The aim was to find, among 12 crystals that contain nitrogen, a crystal whose band gap equals 2.9 eV to within 0.2 eV. Each candidate was calculated in turn using HSE03 in VASP. The structures were not relaxed in this step but had already been optimised with PBEsol.

The candidates and their known mean atomic masses are listed in the table below.

```
candidate,structure,mean atomic mass (u)
GaB3SbN3,R3m,33.2
GaIn3N4,Pm,58.8
Al3AsPN,P3m1,33.5
Ti4Cr3N7,C2/m,31.8
ScInN2,P3m1,46.9
HfWN2,P3m1,97.6
Al3InN4,Cm,31.5
GaAlN2,P-4m2,31.2
YAlN2,P4/mmm,36.0
Al6GaBN8,F-43m,22.2
Sc2GaN3,P6_3/mmc,33.6
AlGa5PN5,P3m1,39.7
```

For crystals that contain nitrogen, previous calculations indicate that those with a higher mean atomic mass mostly have a smaller band gap, and the next candidate was chosen on this basis. We began with Ti4Cr3N7, for which the band gap was calculated to be 0.0 eV. The result lies below the target. The next candidate, GaAlN2, has a lower mean atomic mass (31.2 u) and gave 3.9 eV. The result lies above the target. The next candidate, Al3InN4, has a higher mean atomic mass (31.5 u) and gave 3.3 eV. On the basis of the results obtained so far and the rule that guided the search, the sought crystal should have a mean atomic mass between 31.5 u and 31.8 u. None of the untried candidates falls within this range. The closest value found was that of Al3InN4, at 3.3 eV.